The biaxial strain in the (001) plane at which the mean nearest-neighbour distance of ZrO2 (P4_2/nmc) reaches 2.033 Å within 0.002 Å is sought. It is determined by PBE calculations with GPAW. The settings available for runs are limited to -3.6, -2.4, -1.2 and 0 %.

Starting at 0 %, the result is 2.072 Å.
It is known that stretching a crystal usually moves its atoms apart. With the current value too high, -2.4 % was therefore chosen next, and 2.047 Å was obtained.
A straight line through the last two runs reaches the target at about -3.7 %. The nearest available setting is -3.6 %, which gives 2.034 Å.
This result lies within the tolerance of the target value, so no further runs were made.